Choosing the pressure that gives TiH2 (I4/mmm) a wanted density

We look for the pressure at which TiH2 (I4/mmm) has a density of 3.98 g/cm³. A deviation of up to 0.02 g/cm³ is accepted. The calculations use PET-OMAD-S in UPET 0.3.1. Runs can be carried out at 0, 3, 6, 9 and 12 GPa and at no other settings.

We begin with a run at 9 GPa. This gives 4.20 g/cm³. At this point the value is too high. The relevant fact is that pressure raises the density. This points to 6 GPa as the next setting. The run gives 4.13 g/cm³. A linear estimate from the last two runs puts the target near −0.4 GPa. The closest setting that can be used is 0 GPa. The run there gives 3.97 g/cm³. The result lies within the tolerance. The search took three runs in total.